This entry searches 12 crystals of three elements for one with a band gap of 2.38 eV, allowing 0.10 eV. I calculate candidates in turn with rSCAN, using GPAW 26.7.0. The following table shows the formation energy of the candidates, as obtained in earlier calculations.

| candidate | formation energy (eV/atom) |
|---|---|
| Sc6Al2O (Fm-3m) | −1.00 |
| TaNbAs2 (Imm2) | −0.73 |
| YAlN2 (P4/mmm) | −1.21 |
| ScRuGe (P-62m) | −0.87 |
| GaInO3 (P6_3/mmc) | −1.96 |
| LaTaO4 (P-4m2) | −3.16 |
| TiSnF6 (Fm-3m) | −3.16 |
| SrAg2Te2 (P-3m1) | −0.85 |
| Ga5InAs6 (P3m1) | −0.43 |
| SrPdAs (P6_3/mmc) | −1.06 |
| NaScF4 (R-3m) | −3.83 |
| NiRuSi (half-Heusler) | 0.05 |

Among crystals of three elements, the formation energy and the band gap have mostly moved in opposite directions in earlier results: where the formation energy is higher, the band gap is usually smaller. The search uses this as a guide. First candidate: NaScF4, with a band gap of 6.90 eV. Above target. The next choice is SrPdAs, with a higher formation energy of −1.06 eV/atom, giving 0.00 eV. A linear estimate from the last two results gives a formation energy of about −2.02 eV/atom. The closest remaining candidate is GaInO3 (−1.96 eV/atom). Its result is 2.11 eV. Too low, so I pick LaTaO4, whose formation energy is lower at −3.16 eV/atom. Its result is 2.43 eV. With this, the crystal that meets the target of 2.38 eV is found, and the search ends.